Finding a target bulk modulus among crystals of three elements

Question: which of 14 crystals of three elements has a bulk modulus of 51.98 GPa, within 5.00 GPa? Method: r2SCAN in GPAW 26.7.0, one candidate per run.

The formation energies of the candidates come from earlier calculations. They are as follows.

```
candidate                   formation energy (eV/atom)
Rb2PtI6 (Fm-3m)                                 -1.083
In3SbP2 (P3m1)                                  -0.287
GaCuS2 (I-42d)                                  -0.727
LaScAl4 (F-43m)                                 -0.478
In2CdSe4 (I-4)                                  -0.737
Ca3MgSe4 (Pm-3m)                                -2.057
CsPbBr3 (cubic perovskite)                      -1.596
ZnCdTe2 (P3m1)                                  -0.543
Rb2SnCl6 (Fm-3m)                                -1.762
LiNi2Sn (Heusler)                               -0.214
Mg4SiGe (P4/mmm)                                -0.274
HfNiGe (half-Heusler)                           -0.810
LiGa2Ir (Heusler)                               -0.540
LaTlSe2 (R-3m)                                  -1.661
```

Earlier results for crystals of three elements show that a higher formation energy mostly goes with a higher bulk modulus. This guides the choice of candidates.

Starting with GaCuS2 gives 86.30 GPa. Too high. HfNiGe is chosen next for its lower formation energy of -0.810 eV/atom. The result is 159.15 GPa. The run for HfNiGe went the wrong way. The formation energy evidently does not settle the outcome by itself. Since the result lies above the target, I pick Ca3MgSe4, whose formation energy is lower at -2.057 eV/atom. It gives 54.79 GPa. This crystal is the one sought. The search ends.